Aim of this experiment: find, among 11 crystals that contain iron, one with a quasiparticle mass enhancement of 3.4 (tolerance 0.1). Method: PBEsol+DMFT in w2dynamics 1.1.5 on the bands of Quantum ESPRESSO 7.5, one candidate after the other. Structural relaxation was done beforehand, with r2SCAN. The DMFT results are for the paramagnetic state at 600 K. We begin from values obtained in earlier calculations. The maximum lasting d-shell moment of each candidate is shown below.

| candidate | structure | max. lasting moment of a d shell (μB) |
|---|---|---|
| Fe7Co | Fm-3m | 1.64 |
| FeSi | CsCl type | 0.12 |
| MnFe | P4/mmm | 0.66 |
| Sc2Al4FeGe2 | I4/mmm | 0.18 |
| Fe2S3 | R-3c | 0.32 |
| Fe7Ni | Fm-3m | 1.78 |
| Fe4C3O | R-3m | 1.31 |
| FeSb | P6/mmm | 1.58 |
| Al5Fe3 | P4/mmm | 0.27 |
| FeRu5Sn6 | C2/m | 2.60 |
| Ba2FeBiO6 | Fm-3m | 3.32 |

For crystals that contain iron, earlier results indicate that the quasiparticle mass enhancement is mostly larger when the maximum lasting d-shell moment is larger. The next candidate is chosen with this in mind.

Run 1: FeSi, which gives 1.3. Since we are below the target, we move to a larger maximum lasting d-shell moment. Fe7Ni, at 1.78 μB, gives 4.2. Joining the two latest results by a straight line, we expect the target near a maximum lasting d-shell moment of 1.32 μB. We take Fe4C3O, whose maximum lasting d-shell moment of 1.31 μB is nearest, and obtain 2.6. The last two results, on a straight line, point to a maximum lasting d-shell moment of roughly 1.54 μB. Among those left, FeSb is closest (1.58 μB). Result: 3.5. The search is complete: this is the crystal we were after, found after four runs.